Finding the biaxial strain in the (001) plane that gives MnFeNi2 (Pmmm) a chosen volume per atom

Here we search for the biaxial strain in the (001) plane that gives MnFeNi2 (Pmmm) a volume per atom of 11.05 Å³, to within 0.03 Å³. The calculations are done with PBEsol, using GPAW 26.7.0. We cannot choose any setting we like here. The only ones we can run are -2, -1, 0, +1 and +2 %.

We begin at −1 %. This first run gives 10.76 Å³.

The value so far is too low. We know that stretching a crystal usually gives it more volume, so the next setting should lie on the side this points to. We try 0 %, which gives 10.91 Å³.

If we draw a straight line through the last two results, it meets the target at roughly +0.9 %. We take the closest available setting, +1 %, and get 11.06 Å³.

The result at +1 % is 11.06 Å³, and this is close enough to 11.05 Å³. In total we needed three runs.